The question is what pressure brings the mean nearest-neighbour distance of Sb (R-3m) to 2.9291 Å, give or take 0.0007 Å. It is settled by PBEsol calculations in VASP. No setting other than 0, 0.5, 1 and 2 GPa can be run.

First run at 0 GPa: the result is 2.9311 Å. So far the result is too high. It is known that pressure usually brings the atoms closer together. The search therefore moves to 0.5 GPa, which gives 2.9277 Å. The search ends without a match. 0 GPa and 0.5 GPa are neighbours among the available settings, and their results bracket 2.9291 Å, yet both fall outside the tolerance. The closer one is 0.5 GPa, with 2.9277 Å. Linear interpolation puts the target at about 0.29 GPa.